Here we look for a crystal with a formation energy of -2.643 eV/atom, within 0.100 eV/atom, among 12 crystals that contain nickel. One candidate at a time is calculated with r2SCAN using VASP 6.6.1.

Before we start, let's look at the mean nearest-neighbour distance of each candidate, as found in earlier calculations.

```
candidate           structure  mean nearest-neighbour distance (Å)
In2NiAgAu                P3m1                               2.6837
YVNi2Sn2                  R3m                               2.4854
CoNiGe4                  R-3m                               2.4192
LiGa2Ni               Heusler                               2.5290
NiPt3Si8                Pm-3m                               2.4019
NiPtSi2                    Pm                               2.3276
AlNi2                  I4/mmm                               2.4308
Nb3Ni4                 I4/mmm                               2.5820
Ni3Sn2Sb2                C2/m                               2.5674
Cs4CdNi3F12              R-3m                               2.2352
KNiF3        cubic perovskite                               2.1700
Ga3Ni2                  P-3m1                               2.4205
```

Here a trend helps: among crystals that contain nickel, a larger mean nearest-neighbour distance mostly goes with a higher formation energy, according to earlier results. This guides which candidate to try next.

The first candidate is Ni3Sn2Sb2, and its formation energy comes out as -0.150 eV/atom.

The value lies above the target. A crystal with a smaller mean nearest-neighbour distance is therefore next: KNiF3, whose mean nearest-neighbour distance is 2.1700 Å. It gives -2.658 eV/atom.

With -2.658 eV/atom, KNiF3 meets the target of -2.643 eV/atom. The search took two runs.